The pressure giving Mg2TiO4 (spinel) a minimum direct gap of 4.53 eV (within 0.01 eV) is sought. Each run uses PBE in VASP. Runs are available only at 0, 2.5, 5, 7.5 and 10 GPa.

Initial setting 0 GPa, result 4.36 eV. Result of the first run is below the target. That run already sat at the limit of the range, so the search can only move one way. 2.5 GPa gives 4.40 eV.

From a linear fit to the last two runs, target near 10.6 GPa. Closest setting 10 GPa gives 4.53 eV. This is within the tolerance around the target of 4.53 eV, so the search ends here after three runs.